For W4Se5S3 (P3m1), the biaxial strain in the (0001) plane is sought at which the minimum direct gap equals 1.404 eV to within 0.030 eV. The runs use r2SCAN+D3(BJ) in VASP. Calculations can be done at -2, -1, 0, +1 and +2 % and at no other setting.

The first value, obtained at 0 %, is 1.081 eV.
This is too low, and one run does not show which way to go, so a second run is made at -1 %. It gives 1.227 eV.
A straight line through the last two runs reaches the target at about -2.2 %. The nearest setting available is -2 %, which gives 1.386 eV.
This is within the tolerance, and the search ends.